### Finding the pressure that gives ZnCd3S4 (P-43m) a chosen minimum direct gap

Suppose we need the minimum direct gap of ZnCd3S4 (P-43m) to be 1.219 eV, to within 0.009 eV. At which pressure does that happen? Calculations with LDA in VASP 6.6.1 can tell us. Before you choose, check which settings are available. The calculations exist only for 0, 1.5, 3, 4.5 and 6 GPa.

At 3 GPa, the first run comes out at 1.272 eV. That is too high. With only one run, we do not yet know which way to go, so a second run is made at 6 GPa. It gives 1.357 eV.

From the last two runs, a linear estimate puts the target at roughly 1.1 GPa. We take 1.5 GPa, the nearest available setting, and obtain 1.224 eV. That is within the tolerance of the target, so the search is finished.